We're looking through 11 crystals of two elements for a phonon-limited resistivity at 300 K of 35 μΩ cm, with a tolerance of 1 μΩ cm. The phonon-limited resistivity at 300 K of each candidate is calculated with PBEsol in the unnamed code as we go. So we start from what earlier calculations give for the Drude plasma energy of each candidate:

```json
[
  {"candidate": "GaCo (CsCl type)", "Drude plasma energy (eV)": 4.24},
  {"candidate": "Nb2C (Pnnm)", "Drude plasma energy (eV)": 4.08},
  {"candidate": "Pt2B (Pnnm)", "Drude plasma energy (eV)": 5.64},
  {"candidate": "Ta2V (I4/mmm)", "Drude plasma energy (eV)": 7.19},
  {"candidate": "V2W (cubic Laves)", "Drude plasma energy (eV)": 4.48},
  {"candidate": "Au3Pd (I4/mmm)", "Drude plasma energy (eV)": 7.19},
  {"candidate": "NiCu (R-3m)", "Drude plasma energy (eV)": 5.43},
  {"candidate": "RuB2 (P6_3/mmc)", "Drude plasma energy (eV)": 3.58},
  {"candidate": "ZnCu (CsCl type)", "Drude plasma energy (eV)": 9.76},
  {"candidate": "GaNi (CsCl type)", "Drude plasma energy (eV)": 7.29},
  {"candidate": "Ir2P (antifluorite)", "Drude plasma energy (eV)": 7.82}
]
```

Going by earlier results for crystals of two elements, those whose Drude plasma energy is higher mostly have a phonon-limited resistivity at 300 K that is lower. That steers the next pick.

The search opens with Au3Pd, with a phonon-limited resistivity at 300 K of 2 μΩ cm.

This undershoots. The search turns to RuB2, whose Drude plasma energy is lower at 3.58 eV. The result is 35 μΩ cm.

This is the crystal that meets 35 μΩ cm, and we stop.